Finding the biaxial strain in the (001) plane that gives AgNbO3 (P4/mbm) a chosen mean nearest-neighbour distance

The mean nearest-neighbour distance of AgNbO3 (P4/mbm) is to be brought to 2.0675 Å, within 0.0010 Å, by a suitable choice of biaxial strain in the (001) plane. The calculations use PBEsol in Quantum ESPRESSO. For this question the available settings are -2, -1, 0, +1 and +2 %. No other values can be computed.

At 0 %, the first run yields 2.0829 Å. It is known that stretching a crystal usually moves its atoms apart. As the value obtained so far is too high, the search moves to -1 %, and the result there is 2.0765 Å. The last two results, joined by a straight line, reach the target at about -2.4 %. A run at -2 %, the nearest setting, gives 2.0675 Å. This is close enough to the target to fall within the tolerance, and the search finishes with three runs.